Using GPAW at the PBE level, we search for the biaxial strain in the (001) plane at which WO3 (ReO3 type) attains an in-plane stress of -11.12 GPa, to within 1.00 GPa. No settings other than -1.5, -0.75, +0.75 and +1.5 % were included in the calculations.

At +0.75 %, the first run returns 4.65 GPa.

The present value is too high. Because more stretching needs more tensile stress, the appropriate next setting is -0.75 %, and this yields -5.06 GPa.

The last two runs, joined by a straight line, indicate a setting of about -1.69 %. The nearest available choice is -1.5 %, returning -10.60 GPa.

The result agrees with -11.12 GPa to within the tolerance, so the search ends here, after three runs in total.